### Tuning the volume per atom of GaN (wurtzite) by biaxial strain in the (10-10) plane

At what biaxial strain in the (10-10) plane does the volume per atom of GaN (wurtzite) come to 11.296 Å³, within 0.020 Å³? Calculations with PET-OMAD-S+D3(BJ) in UPET will settle this. It is worth stating the constraint explicitly: the only settings available for runs are 0, +0.8, +1.6 and +2.4 %.

A first run at 0 % yields 11.186 Å³. The value so far is too low. Since stretching a crystal usually gives it more volume, the next setting should lie on the side this indicates, and so we take +0.8 %, which gives 11.305 Å³. This result is within the tolerance, so the search is finished.